# Finding the pressure at which Mg2SnO4 (spinel) reaches a target density

To find out at which pressure the density of Mg2SnO4 (spinel) equals 4.81 g/cm³ to within 0.01 g/cm³, a series of rigid-ion Morse calculations was run in LAMMPS. Only the settings 0, 2.5, 5 and 10 GPa were available for the runs.

Starting at 0 GPa, the calculation returns 4.73 g/cm³. Physics gives a clear hint here: pressure raises the density. With the value too low, the next setting to try was 5 GPa, and it produced 4.88 g/cm³. According to a straight line through the last two points, the target lies at about 2.7 GPa. The nearest setting that can be used is 2.5 GPa, which gives 4.81 g/cm³. This value is sufficiently close to the target, and so no further runs were needed.